This section finds the biaxial strain in the (0001) plane giving CdHgSeS (P3m1) a maximum zone-centre phonon frequency without LO shift of 361.71 cm⁻¹, within 0.60 cm⁻¹, using Stillinger-Weber calculations in LAMMPS 22 Jul 2025. The data set contains runs at -2.4, -1.6, -0.8 and 0 % and at no other settings.

The search starts at −2.4 %, which gives 365.93 cm⁻¹. −0.8 % is run second. The first run used an extreme setting and gave too high a value, which leaves only settings on one side. The value for −0.8 % is 359.94 cm⁻¹. The last two runs, joined by a straight line, give an estimate of −1.27 %. At −1.6 %, the nearest setting available, the result is 362.98 cm⁻¹. The search ends without a match. The target 361.71 cm⁻¹ lies between the results for the adjacent settings −1.6 % and −0.8 %, and both are outside the tolerance. −1.6 % comes closest (362.98 cm⁻¹). A straight line between the two results gives about −1.27 %.

All runs, in chronological order:

\begin{tabular}{lr}
\hline
strain (\%) & max. phonon at Γ, no LO shift (cm⁻¹) \\
\hline
-2.4 & 365.93 \\
-0.8 & 359.94 \\
-1.6 & 362.98 \\
\hline
\end{tabular}